# Target refractive index among crystals that contain tellurium

Target: a refractive index of 2.81 ± 0.04, sought among 17 crystals that contain tellurium. Each candidate is a separate PBEsol calculation in VASP.

The candidates and their band gaps, as obtained in earlier calculations, are as follows:

| candidate | structure | band gap (eV) |
|---|---|---|
| Y2Tl2TeS3 | Cm | 1.343 |
| CaTeO4 | I4_1/a | 2.040 |
| MgZnBeTe3 | P3m1 | 1.770 |
| Be5CdTe6 | P31m | 1.917 |
| Mg2TeS | Pmn2_1 | 1.721 |
| Ca4TeS3 | Pm-3m | 1.871 |
| In2TeS4 | I4/m | 1.414 |
| Mg5Te4Se | I-4 | 2.285 |
| Li8TeO3 | Pm-3m | 1.644 |
| MgZn2Te3 | I-4m2 | 1.449 |
| TaCu3Te4 | P-43m | 1.044 |
| K3NaTe2O8 | P-3m1 | 2.466 |
| Li2Ga2TeO3 | C2 | 1.881 |
| Mg3Te2Se | I-4m2 | 2.088 |
| Cs2TeBr5Cl | I4mm | 1.965 |
| LiInTe2 | I-42d | 1.458 |
| SrCa2Te3 | P-3m1 | 1.395 |

For crystals that contain tellurium, earlier results link a larger band gap to a lower refractive index in most cases, so candidates were chosen with this in mind.

The first candidate is In2TeS4, with a refractive index of 2.88.

As the result exceeds the target, the next candidate has a larger band gap. LiInTe2 (1.458 eV) yields 2.71.

With the result too low, the next choice is MgZn2Te3, which has a smaller band gap (1.449 eV). The calculation gives 2.79.

That matches 2.81 closely enough, so the search stops after three runs.